Comparing crystals of two elements against a target volume per atom

Calculations with LDA, run in VASP 6.6.1, are made one candidate at a time to find which of 11 crystals of two elements reaches a volume per atom of 14.32 Å³, within 0.60 Å³.

Each candidate is listed here with its mean atomic mass, which needs no new calculation.

```
candidate	mean atomic mass (u)
Ti3Si (Fm-3m)	43
Li3Pb (Fm-3m)	57
ZrIn (R-3m)	103
BiTe (CsCl type)	168
RbBr (rock salt)	83
CdTe (rock salt)	120
Li2Pt (P6/mmm)	70
Cd3Pd (I4/mmm)	111
TiRh (P4/mmm)	75
GaSb (Imm2)	96
GaP (wurtzite)	50
```

Earlier results for crystals of two elements show that those with a higher mean atomic mass mostly have a larger volume per atom. This guides the choice of candidates.

We start with Cd3Pd, which gives 17.33 Å³.

To bring the value down, the search moves to a lower mean atomic mass. With 103 u, ZrIn is chosen, and it gives 21.50 Å³.

Against expectation, ZrIn gives a value further from the target, so the mean atomic mass is only part of the picture. The search continues. To bring the value down, the search moves to a lower mean atomic mass. With 70 u, Li2Pt is chosen, and it gives 12.77 Å³.

A linear estimate based on the last two results points to a mean atomic mass of about 76 u, and TiRh, the nearest remaining candidate at 75 u, yields 14.09 Å³.

The result is close enough to 14.32 Å³, so this crystal is the one the search was looking for.